For CdSnBi2 (I-42d), the share of Bi replaced by Sb is varied until the density comes within 0.07 g/cm³ of 6.39 g/cm³, with each setting calculated in UPET at the PET-MAD-S 1.6 level. Calculations can be performed only at 0, 25, 50, 75 and 100 %.

Starting at 25 %, the first result is 6.73 g/cm³.

As the value exceeds the target and the direction of change is not yet known, a further run at 75 % is carried out. It yields 6.04 g/cm³.

A straight line through the last two runs reaches the target at about 50 %. The nearest available setting, 50 %, is used next and gives 6.40 g/cm³.

The search therefore ends, the target of 6.39 g/cm³ having been reached within the tolerance after three runs.

A complete record of the runs is given in the following table, ordered as they were performed.

\begin{tabular}{lr}
\hline
share replaced (\%) & density (g/cm³) \\
\hline
25 & 6.73 \\
75 & 6.04 \\
50 & 6.40 \\
\hline
\end{tabular}